The task is to find the strain along [0001] under uniaxial stress at which the mean nearest-neighbour distance of Ti2TaWN4 (P3m1) reaches 2.167 Å, within 0.001 Å. PBEsol calculations in VASP provide the answer. The setup permits calculations at 0, +0.8, +1.6 and +2.4 % and at no other settings.

Starting at +1.6 %, the result is 2.162 Å.

The current result is too low, and stretching a crystal usually moves its atoms apart. The search therefore tries +2.4 % next and obtains 2.167 Å.

That result meets the tolerance, and the search ends after two runs.